**Setting the volume per atom of Zr2Ni (I4/mcm) through control of biaxial strain in the (001) plane**

The question addressed here is at which biaxial strain in the (001) plane the volume per atom of Zr2Ni (I4/mcm) equals 18.72 Å³ to within 0.02 Å³. Calculations with PBE in CP2K are used to answer it. The available runs are restricted to the settings 0, +1, +2 and +3 %.

The search starts at 0 %, where the result is 18.40 Å³.

As the current value is too low and stretching a crystal usually gives it more volume, the search moves to +2 %. The result there is 18.73 Å³.

This lies within the tolerance, and the search is complete after two runs.